The task is to locate the pressure for which the lattice parameter c of BaO2 (I4/mmm) equals 6.87 Å, with a tolerance of 0.01 Å. All runs use PET-OMat-S+D3(BJ) in UPET 0.3.1. Runs can be carried out at 0, 2.5, 5, 7.5 and 10 GPa, and at no other settings.

The first run, at 2.5 GPa, gives 6.78 Å. Given that pressure usually shortens the lattice parameters, and that the present value is too low, the setting 0 GPa follows. Its result is 6.87 Å. Since the target of 6.87 Å is met within the tolerance, the search stops here.